## The share of Ge replaced by Si that gives ZnGeP2 (P-4m2) a chosen lattice parameter c

At which share of Ge replaced by Si does the lattice parameter c of ZnGeP2 (P-4m2) reach 5.543 Å? A deviation of 0.003 Å is allowed. The runs use MACE-MPA-0 in MACE 0.3.16. The settings at which a calculation may be performed are restricted to 0, 33.3, 66.7 and 100 %.

A first calculation at 0 % gives 5.563 Å.
An end setting was tried first, and the value was too high. The remaining settings all lie on one side of it. Next comes 33.3 %, which gives 5.542 Å.
The value is close enough to the target. No further runs are needed.